Using GPAW 26.7.0 with LDA, I determine which of 10 crystals of space group Amm2 that contain arsenic has a mean nearest-neighbour distance of 2.537 Å, to within 0.006 Å, by calculating one candidate after another. The candidates and their known mean atomic masses:

```json
[
  {"candidate": "Al2In4B2Sb7As", "mean atomic mass (u)": 91.38},
  {"candidate": "Al4SbAs2P", "mean atomic mass (u)": 51.31},
  {"candidate": "Al3GaAsP3", "mean atomic mass (u)": 39.81},
  {"candidate": "TaWMoAs3", "mean atomic mass (u)": 114.25},
  {"candidate": "Al2In2SbAs3", "mean atomic mass (u)": 78.77},
  {"candidate": "Ga4AsP3", "mean atomic mass (u)": 55.84},
  {"candidate": "AlGa3AsP3", "mean atomic mass (u)": 50.50},
  {"candidate": "Al4As3P", "mean atomic mass (u)": 45.46},
  {"candidate": "Ga2In2SbAs3", "mean atomic mass (u)": 89.45},
  {"candidate": "Al2In4B2Sb3As5", "mean atomic mass (u)": 79.67}
]
```

Among crystals of space group Amm2 that contain arsenic, a higher mean atomic mass has mostly gone with a larger mean nearest-neighbour distance in earlier results. I let this guide my choice.

1. My first calculation is for Al2In4B2Sb7As. It gives 2.439 Å.
2. The value is below the target. I move to TaWMoAs3, whose mean atomic mass is higher (114.25 u), and obtain 2.538 Å.

TaWMoAs3 meets the target of 2.537 Å with 2.538 Å. The search took two runs.